# Which of the crystals of space group P3m1 has the density we want

Out of 10 crystals of space group P3m1, we look for one with a density of 4.94 g/cm³, within 0.08 g/cm³, and compute the density one candidate at a time with r2SCAN+D4 in the unnamed code. We already know the mean atomic mass of every candidate, so we list it here:

| candidate | mean atomic mass (u) |
|---|---|
| AlInSbAs | 84.62 |
| InAlN2 | 42.45 |
| Al4Se3S | 47.11 |
| ZnCdTe2 | 108.25 |
| Ga3InSe2S2 | 68.26 |
| ZnHgO2 | 74.49 |
| Zn3In2S6 | 56.19 |
| MgHg3S4 | 94.29 |
| GaIn2As3 | 87.35 |
| Ga6AsPN4 | 48.36 |

Earlier results for crystals of space group P3m1 show that those with a higher mean atomic mass mostly have a higher density. We use that to pick which candidate to try.

We begin with Ga3InSe2S2 and get 4.65 g/cm³. Since we're below the target, we try AlInSbAs, with its higher mean atomic mass of 84.62 u. It gives 4.92 g/cm³. Here we find it: this is the crystal we are after.